What share of Hg replaced by Mg brings the band gap of HgTe (zinc blende) to 1.517 eV? We accept anything within 0.200 eV and find it with r2SCAN+D4 calculations in VASP. Keep in mind that runs are possible only at 0, 25, 50, 75 and 100 %, and at no other setting.

First we try 50 %. The result is 1.024 eV. That falls short of the target. Since one run can't show the direction, we also try 100 %, which gives 3.155 eV. Now the target is bracketed by 50 % and 100 %. The next run is at 75 %, in between, and it gives 1.566 eV. We can stop here. The run at 75 % gives 1.566 eV, close enough to 1.517 eV, and the search took three runs. If we interpolate between the runs, we would hit exactly 1.517 eV at about 72.7 %.